I looked for one of 10 crystals of space group Pmm2 that contain palladium with a Debye temperature of 376 K within 6 K, calculating the candidates one by one with PET-OMat-S in UPET 0.3.1.

For each candidate, the volume per atom is known from earlier work, and I've listed it below.

```
candidate    volume per atom (Å³)
FeCo6Pd                     11.40
Co2NiPd                     12.10
Co6PdRu                     11.95
MnFeNi5Pd                   11.81
CuPdSnBi                    21.41
Mn2Ni3Pd2Pt                 13.24
MnFe2Pd7Pt2                 14.84
Fe8Co4Ni3Pd                 11.64
Co3Ni2Pd3                   12.65
MnNiPd2                     13.93
```

Among crystals of space group Pmm2 that contain palladium, a larger volume per atom usually goes with a lower Debye temperature, at least in earlier results. That steered which candidates I picked. For Mn2Ni3Pd2Pt, the first candidate, the Debye temperature came out as 369 K. Too low, so I moved to a crystal with a smaller volume per atom, namely Co3Ni2Pd3 (12.65 Å³), which gave 380 K. This crystal fits the target, so no further candidates needed checking.